Using UPET 0.3.1 with PET-MAD-S 1.6+D3(BJ), the transverse speed of sound is calculated for one candidate at a time, to find which of 15 crystals of space group R3m that contain sulfur has a value of 2.9 km/s, within 0.1 km/s.

The table below lists the volume per atom of each candidate, taken from earlier calculations.

| candidate | volume per atom (Å³) |
|---|---|
| Zn2Cd3Se2S3 | 23.9 |
| ZnAlPS | 19.7 |
| Cd3Hg2Se2S3 | 26.6 |
| ZnCd3TeS3 | 25.6 |
| Zn2Hg2SeS3 | 23.1 |
| Mg2Zn3SeS4 | 21.1 |
| MgZn4Se2S3 | 21.1 |
| BeCdSeS | 20.7 |
| Zn2Cd2SeS3 | 22.8 |
| Zn3Be2SeS4 | 17.8 |
| Zn4HgSe2S3 | 21.7 |
| Zn2Cd3Te3S2 | 27.9 |
| ZnS | 19.3 |
| Zn2CdHgS4 | 22.2 |
| ZnHgSeS | 23.9 |

For crystals of space group R3m that contain sulfur, previous calculations suggest that a larger volume per atom usually goes together with a smaller value of the transverse speed of sound. The search made use of this trend. For the first candidate, Zn2CdHgS4, the calculated transverse speed of sound is 1.9 km/s. The result lies below the target, so Zn3Be2SeS4 is tried next, as its volume per atom is smaller (17.8 Å³). It gives 3.2 km/s. A linear estimate points to a volume per atom of about 18.8 Å³. Among the remaining crystals, ZnS is closest (19.3 Å³). For it, 2.8 km/s is found. The result is within the tolerance, which means this crystal is the answer, found after three runs.